Locating a wanted Young's modulus among crystals of space group I-4m2 that contain phosphorus

We look for the crystal among 11 crystals of space group I-4m2 that contain phosphorus whose Young's modulus is 56.90 GPa, within 1.00 GPa, and calculate the Young's modulus of one candidate at a time with PET-MAD-S 1.6 in UPET 0.3.1. Earlier calculations supply the formation energy for all candidates, and the table below lists them.

```
candidate   formation energy (eV/atom)
Al2BAs2P                        -0.316
Ga2InBi2P                       -0.071
Ga2InSb2P                       -0.227
Al2GaAs2P                       -0.591
GaIn2As2P                       -0.386
GaIn2P3                         -0.400
Al3As2P                         -0.649
Al2InAs2P                       -0.548
AlGa2As2P                       -0.517
AlIn4As3P2                      -0.418
AlIn2SbP2                       -0.366
```

The choice follows a trend from earlier results for crystals of space group I-4m2 that contain phosphorus: those with a higher formation energy mostly have a lower Young's modulus. First in line is AlGa2As2P, with a calculated Young's modulus of 105.81 GPa. To bring the result down, the next candidate is Ga2InSb2P, whose formation energy of -0.227 eV/atom is higher. It gives 71.57 GPa. The last two results, joined by a straight line, reach the target at a formation energy of about -0.103 eV/atom. Next comes Ga2InBi2P, the closest left at -0.071 eV/atom, which gives 57.51 GPa. The search therefore ends with this crystal, after three runs.